Finding a crystal of a chosen volume per atom among crystals of space group Pmmm

The 10 candidates are crystals of space group Pmmm, and the aim is a volume per atom of 6.95 Å³ within 0.40 Å³. Calculations use PBE in VASP, one candidate per run. Known in advance for all candidates is the mean atomic mass, given in the following table.

```
candidate  mean atomic mass (u)
SrC4                       27.1
BC                         11.4
NaC4                       14.2
LiTaO2                     55.0
GaN                        41.9
GaInO2                     54.1
SiB5                       13.7
Y3AlN4                     43.7
GeSbTe3                   115.4
CaB6                       15.0
```

Earlier results for crystals of space group Pmmm show that those with a higher mean atomic mass mostly have a larger volume per atom. This was used to guide the choice. A first calculation, for Y3AlN4, gives 13.41 Å³. The result is too high, so a crystal with a lower mean atomic mass is taken next: SiB5, with 13.7 u. It gives 9.75 Å³. Too high. Next comes BC, whose mean atomic mass is lower (11.4 u). Result: 6.27 Å³. The search is closed with no result. The results and the guiding rule place the mean atomic mass of the wanted crystal between 11.4 u and 13.7 u. None of the candidates not yet tried has a mean atomic mass in that range. The closest was BC, with 6.27 Å³.